### Screening of crystals that contain aluminium for band gap

Which of 12 crystals that contain aluminium has a band gap of 2.1 eV, to within 0.2 eV? To answer this, the band gap is calculated for individual candidates in turn, using LDA in FLEUR. The geometries were taken from an earlier relaxation with r2SCAN. The mean atomic mass of each candidate is already known and is listed below.

| candidate | structure | mean atomic mass (u) |
|---|---|---|
| Ti2AlC | P6_3/mmc | 33.68 |
| Sc2Al3InN6 | C2/m | 30.81 |
| AlBSbAs | R3m | 58.62 |
| Al4CuIr | P4/mmm | 60.62 |
| BaZrAl2O6 | P4/mmm | 37.85 |
| Al4NiCuRhRu | Pm | 54.27 |
| AlGaCu2O4 | C2/m | 35.97 |
| LaAlO3 | R-3c | 42.78 |
| Sc3Al2InN6 | Cm | 32.31 |
| YAlO3 | R-3c | 32.78 |
| HfZn3Al3 | R-3m | 65.08 |
| Sc6Al3GaIn2N12 | P-1 | 34.09 |

Among crystals that contain aluminium, a higher mean atomic mass has in earlier results mostly gone with a smaller band gap. The choice of candidates is guided accordingly.

Starting with Sc6Al3GaIn2N12, the calculation yields a band gap of 1.2 eV.

Since the result falls short of the target, the next candidate should have a lower mean atomic mass. This is Sc2Al3InN6 (30.81 u), which gives 2.0 eV.

This crystal meets the target of 2.1 eV within the tolerance and is the one sought.